# Which of the crystals that contain silicon has the required formation energy

In this exercise, the formation energy of 14 crystals that contain silicon is calculated candidate by candidate with PBEsol in VASP, until one is found at -0.522 eV/atom within 0.070 eV/atom. Earlier calculations provide the volume per atom for every candidate. These values are collected below.

| candidate | structure | volume per atom (Å³) |
|---|---|---|
| Ni6Si5Ge | Pmm2 | 11.6 |
| Zr2TiSiO8 | I-4 | 10.2 |
| PdPtSi | P-62m | 14.2 |
| Ru2W2Si7Ge | Pm | 13.4 |
| Zr3HfSi4Se4 | I4mm | 18.0 |
| Hf2SiN4 | Cc | 11.5 |
| NiPd2SiGe2 | P-4m2 | 14.5 |
| WSiGe | P4/nmm | 14.2 |
| Co3Ni5Si3Ge | Pm | 10.7 |
| SiSnPb | C2/m | 27.2 |
| NbVSi2 | Pmmm | 14.2 |
| Zn2SiSnP4 | I-4 | 20.5 |
| NbSiC2 | P-4m2 | 12.2 |
| FeSiPb | Ima2 | 16.3 |

Earlier results for crystals that contain silicon show that those with a larger volume per atom mostly have a higher formation energy as well. This guides the choice of the next candidate.

1. Starting with FeSiPb, we obtain 0.227 eV/atom.
2. As the result is too high, we proceed to NbSiC2, whose volume per atom of 12.2 Å³ is smaller. The calculation gives 0.238 eV/atom.
3. The result for NbSiC2 does not follow the expected tendency, moving away from the target. We conclude that the volume per atom is not all that counts and carry on. As the result is too high, we proceed to Zr2TiSiO8, whose volume per atom of 10.2 Å³ is smaller. The calculation gives -3.287 eV/atom.
4. A straight line through the last two results puts the target at a volume per atom of about 11.8 Å³. Of the remaining candidates, Ni6Si5Ge comes nearest (11.6 Å³), and it gives -0.493 eV/atom.

This meets the requirement, and the search is complete after four runs.